Using PET-OMat-S in UPET 0.3.1, we calculate the mean nearest-neighbour distance of MgZnO2 (R-3m) at several settings of the strain along [1-100] under uniaxial stress, looking for the one that gives 2.1259 Å within 0.0020 Å. Runs are available at -2.4, -1.6, -0.8 and 0 % and at no other settings.

A first calculation at 0 % yields 2.1382 Å.

The result is too high, and stretching a crystal usually moves its atoms apart. Following that, we choose −0.8 % for the next run and obtain 2.1248 Å.

At −0.8 % we get 2.1248 Å, which meets the target. The search needed two runs.